The question here is which of 11 crystals of two elements reaches an effective hole mass of 1.10 mₑ, give or take 0.04 mₑ. We calculated the effective hole mass one candidate at a time, using PBEsol in VASP. The table below lists the band gap of each candidate, taken from earlier calculations.

| candidate | structure | band gap (eV) |
|---|---|---|
| Si6Ge | R3m | 0.4 |
| CO2 | P4_12_12 | 6.5 |
| Si3C5 | P-43m | 1.2 |
| Si9Ge | I-4 | 0.5 |
| KH | rock salt | 3.2 |
| BaCl2 | P-62m | 4.4 |
| Ru2Si3 | P-4c2 | 0.4 |
| Si2Ge | Imma | 0.4 |
| CdSe2 | Pa-3 | 0.6 |
| ZnSe2 | Pa-3 | 0.7 |
| Na2Te | antifluorite | 2.0 |

Among crystals of two elements, earlier results show that a larger effective hole mass is mostly found where the band gap is larger. This guided our choice. For ZnSe2, our first candidate, we get an effective hole mass of 0.34 mₑ. The result is too low. BaCl2, with a band gap of 4.4 eV, is a candidate with a larger band gap, and it gives 1.11 mₑ. This matches 1.10 mₑ within the tolerance, so the search is over.